### Selecting one of the crystals that contain sodium by its volume per atom

We looked for a crystal with a volume per atom of 22.54 Å³, within 0.80 Å³, among 12 crystals that contain sodium. Each candidate was calculated in turn with PBEsol in VASP 6.6.1.

Before the search, the mean atomic mass of every candidate was available. These values are listed in the table that follows.

| candidate | mean atomic mass (u) |
|---|---|
| NaZnHBr2 (Pmmm) | 49.8 |
| NaGaTe2 (I4/mcm) | 87.0 |
| Na2LaBiSb (P4/nmm) | 103.1 |
| Na6SiTe (Pmmm) | 36.7 |
| Na5NiSO2 (P4/mmm) | 26.4 |
| Na3Cd (Fm-3m) | 45.3 |
| NaMoSO (R3m) | 41.7 |
| K3NaBr4 (Pm-3m) | 57.5 |
| KNaBr2 (P4/mmm) | 55.5 |
| NaCaP (P-62m) | 31.3 |
| Na6CdSn2 (C2/m) | 54.2 |
| NaLi2Co3O6 (C2/m) | 25.8 |

Earlier results for crystals that contain sodium had shown that those with a higher mean atomic mass mostly had a larger volume per atom, and this guided the choice. For KNaBr2, the first candidate, the volume per atom was 31.10 Å³. The value lay above the target. The next candidate therefore had a lower mean atomic mass: Na6SiTe, with 36.7 u, which gave 37.24 Å³. Contrary to the rule of thumb, Na6SiTe gave a value further from the target. The mean atomic mass was thus not the only factor, and the search continued. As the value was above the target, NaLi2Co3O6 was calculated next, having a lower mean atomic mass, 25.8 u. It gave 8.43 Å³. A straight line through the last two results put the target at a mean atomic mass of about 31.1 u. Of the candidates left, NaCaP came nearest, at 31.3 u, and it gave 22.23 Å³. With this, the crystal in question had been found, and the search concluded.